Candidates with a given elastic constant C44 from crystals of space group P-3m1

The target is an elastic constant C44 of 201.28 GPa, with a tolerance of 6.00 GPa, among 13 crystals of space group P-3m1. Each candidate is calculated in turn with MACE-MPA-0 in MACE. The table below lists the volume per atom of each candidate, taken from earlier calculations.

| candidate | volume per atom (Å³) |
|---|---|
| ScInAg2O4 | 14.9 |
| CuIr | 13.5 |
| Pt3SnTe8 | 27.0 |
| Al3NiCu2 | 12.7 |
| HfTi2N3 | 10.3 |
| HfAl2CdO6 | 11.4 |
| Ti2NbCN2 | 10.1 |
| MgCdSe2 | 22.5 |
| Ba3ZrHf2O9 | 15.1 |
| NbMnP2 | 14.2 |
| Al6NiAg3 | 17.0 |
| LuSc2N3 | 12.1 |
| ScInCu2O4 | 13.7 |

Earlier results for crystals of space group P-3m1 show that those with a larger volume per atom mostly have a lower elastic constant C44. This guides the choice of candidates. First in line is Al6NiAg3, with an elastic constant C44 of 19.95 GPa. The result falls short of the target. Moving to a smaller volume per atom, the next candidate is Ti2NbCN2 (10.1 Å³), which gives 204.82 GPa. This crystal is the one that was looked for, found after two runs.